The aim of this search is to find the biaxial strain in the (010) plane at which the volume per atom of Zr2NbV2Re (C2/m) reaches 16.922 Å³, within 0.040 Å³. The question is answered with PBEsol calculations in GPAW. It should be kept in mind that the runs are restricted to the settings -3, -1.5, 0, +1.5 and +3 %.

As a starting point, a run at 0 % yields 17.118 Å³. So far the value is too high. Since stretching a crystal usually gives it more volume, the next setting should lie on the side that corrects this, and −1.5 % was chosen. It gave 16.906 Å³. With this result the target of 16.922 Å³ is met within the tolerance, and the search ends.